## The lattice parameter c of Al2AsP (R3m) as a function of pressure, with a search for a target value

At which pressure does the lattice parameter c of Al2AsP (R3m) reach 19.232 Å, within 0.030 Å? I answer this with PBE calculations in the unnamed plane-wave code. My calculations cover 0, 2, 4 and 8 GPa and nothing else.

Starting at 0 GPa, I get 19.461 Å. The value so far is too high. Since pressure usually shortens the lattice parameters, I moved to 2 GPa, which gave 19.297 Å. I move further in the same direction to 4 GPa, since the last step was not enough. This gives 19.150 Å. The search ends without a match. The target, 19.232 Å, falls between the results for the neighbouring settings 2 GPa and 4 GPa, and neither result is within the tolerance. My best run is 2 GPa, with 19.297 Å. A linear estimate between the two gives about 2.9 GPa.